**Finding the thickness of a film with (11-20) faces that gives CoAg (WC type) a target surface energy**

For CoAg (WC type), I need the thickness of a film with (11-20) faces that brings the surface energy to 0.87 J/m², within 0.01 J/m². The runs use PBE in Quantum ESPRESSO. My choice is limited to 4.1, 5.4, 6.8 and 8.1 Å.

I begin with 6.8 Å and get 0.96 J/m². The result is too high. With only one point I do not know which way to move, so I run 4.1 Å: 1.13 J/m². Further from the target than before. I switch sides and run 8.1 Å, which gives 0.87 J/m². That is within the tolerance, so I stop here.